### Search over pressure for the target minimum direct gap of HfPbSO2 (P4/mmm)

For HfPbSO2 (P4/mmm), we vary the pressure and calculate the minimum direct gap with optB86b-vdW in VASP until it meets 1.33 eV, within 0.01 eV. The search is limited to the settings 0, 3, 6 and 12 GPa.

At 0 GPa, the first calculation yields 1.52 eV.
Because the first run already sits at an extreme setting and its value is too high, the search can only move in one direction. The next run takes 3 GPa and yields 1.48 eV.
A linear estimate from the last two runs puts the target near 14.2 GPa. We run at 12 GPa, the closest available setting, and obtain 1.33 eV.
This lies within the tolerance of the target, so the search ends here.